The task is to find the biaxial strain in the (001) plane that brings the volume per atom of Co2SiGe (P2_1) to 11.00 Å³. A deviation of up to 0.02 Å³ is accepted. We use PET-OMAD-S+D3(BJ) in UPET 0.3.1. Only the settings 0, +1, +2 and +3 % are available for runs.

We start at +2 %. The result is 11.13 Å³. The current result is too high. Because stretching a crystal usually gives it more volume, the search turned to +1 %, which gave 11.00 Å³. This is within the tolerance, and the search ends.